The density of Ge2Sn4Te3Se3 (P2/m) should come to 6.54 g/cm³, within 0.04 g/cm³. Runs with r2SCAN in VASP 6.6.1 search for the pressure that gives it. Calculations can be done at 0, 2, 4 and 8 GPa and at no other settings.

The search starts at 0 GPa, which gives 6.12 g/cm³. The value so far is too low. Since pressure raises the density, the next run uses 2 GPa, which gives 6.35 g/cm³. A straight line through the two latest runs hits the target at about 3.7 GPa. At 4 GPa, the nearest available setting, the result is 6.56 g/cm³. The result is within tolerance, which ends the search after three runs.